For V2O3 (R-3c), which biaxial strain in the (10-10) plane gives a volume per atom of 9.396 Å³, to within 0.010 Å³? Calculations with PBEsol, run in VASP, will tell us. The runs are restricted to -3, -2, -1 and 0 %, and no other settings can be used.

The first calculation is made at -3 % and gives 9.167 Å³.

The current value is too low, and stretching a crystal usually gives it more volume. This points towards -1 %, where the result is 9.312 Å³.

A straight line through the last two runs reaches the target at about +0.2 %. The nearest available setting is 0 %, which gives 9.398 Å³.

That is within the tolerance, so the search finishes after three runs.

The table below lists every run described above, in the order in which they were carried out.

```
strain (%)	volume per atom (Å³)
-3	9.167
-1	9.312
0	9.398
```